Among 10 crystals of space group R-3m, a maximum zone-centre phonon frequency without LO shift of 709.21 cm⁻¹, within 20.00 cm⁻¹, is sought. Each candidate is calculated in turn with MACE-MPA-0 in MACE 0.3.16.

Earlier calculations give the bulk modulus for each candidate, as follows.

| candidate | bulk modulus (GPa) |
|---|---|
| Ga2HgPb2O6 | 45.4 |
| Fe4Ni | 170.0 |
| Cu3AgO2 | 71.7 |
| Y4GaAgHg2 | 62.5 |
| ZrV4N5 | 243.5 |
| CaHfAs2 | 72.5 |
| Ni3RuSi8 | 157.9 |
| Nb4AlN5 | 291.4 |
| Zr2Hf2NbO10 | 251.3 |
| Hf3NbC4 | 292.2 |

The choice is guided by earlier results for crystals of space group R-3m: a higher bulk modulus usually comes with a higher maximum zone-centre phonon frequency without LO shift.

CaHfAs2 is calculated first and gives 207.13 cm⁻¹.

The value lies below the target, so Hf3NbC4 is chosen for its higher bulk modulus, 292.2 GPa. It yields 695.32 cm⁻¹.

This meets the target within the tolerance, so the search ends here with this crystal.